We looked for a crystal among 16 oxygen vacancies whose defect formation energy is 5.760 eV, with a tolerance of 0.100 eV. Each candidate was calculated in turn with PBE in Quantum ESPRESSO. For each candidate, the maximum shift of a host atom is known from previous calculations:

| candidate | crystal structure | defect | max. shift of a host atom (Å) |
|---|---|---|---|
| Hf2TiVO8 | P2/m | O vacancy (next to 1 Hf and 2 V), cell of 23 atoms | 0.32 |
| BaSrTi2O6 | P4mm | O vacancy (site 1 of 4), cell of 29 atoms | 0.16 |
| HfVO4 | Cmmm | O vacancy (next to 2 Hf and 1 V), cell of 23 atoms | 0.29 |
| HfIrRu2O8 | Pmmm | O vacancy (next to 1 Hf and 2 Ru), cell of 23 atoms | 0.12 |
| GeSn3O8 | Cmmm | O vacancy (site 3 of 3), cell of 23 atoms | 0.09 |
| In2CdO4 | spinel | O vacancy, cell of 27 atoms | 0.35 |
| KLaTi2O6 | Amm2 | O vacancy (site 3 of 3), cell of 29 atoms | 0.22 |
| BiSbAs2O10 | P-1 | O vacancy (site 3 of 5), cell of 27 atoms | 0.34 |
| SrTiO3 | cubic perovskite | O vacancy, cell of 39 atoms | 0.09 |
| LiNbGeO5 | Pnma | O vacancy (site 1 of 4), cell of 31 atoms | 0.41 |
| Ta3NbO10 | Pm | O vacancy (site 8 of 10), cell of 27 atoms | 0.13 |
| TiIrO4 | Cmmm | O vacancy (next to 2 Ir and 1 Ti), cell of 23 atoms | 0.09 |
| ZnBeO2 | P3m1 | O vacancy (next to 1 Be), cell of 35 atoms | 0.31 |
| LaYO3 | P3m1 | O vacancy (4-fold site), cell of 29 atoms | 0.10 |
| BeSO4 | I-4 | O vacancy, cell of 29 atoms | 0.27 |
| Li2CdGeO4 | C222_1 | O vacancy (next to 1 Ge), cell of 31 atoms | 0.49 |

Earlier results for oxygen vacancies show that those with a larger maximum shift of a host atom mostly have a lower defect formation energy. We used this to guide which candidate to try.

We started with the O vacancy in LaYO3, which gives 6.531 eV. This is too high, so next we tried a crystal with a larger maximum shift of a host atom: the O vacancy in BaSrTi2O6, whose maximum shift of a host atom is 0.16 Å. It gives 5.307 eV. The linear estimate from the last two results is a maximum shift of a host atom of about 0.14 Å. We chose the O vacancy in Ta3NbO10, the nearest of those left at 0.13 Å, and got 5.745 eV. Since this is within the tolerance of the target, we can stop here.